The task is to find the biaxial strain in its plane at which CrAsS4 (single layer) has a mean nearest-neighbour distance of 2.2396 Å, within 0.0006 Å. Calculations with PBEsol in GPAW 26.7.0 provide the answer. For this task, you pick your runs from 0, +0.75, +1.5 and +2.25 % and from nothing else.

You start at 0 % and obtain 2.2354 Å.

The current value is too low. From physics we know that stretching a crystal usually moves its atoms apart, so +0.75 % is the sensible next choice. It yields 2.2394 Å.

That meets the target within the tolerance. The search ends here, after two runs.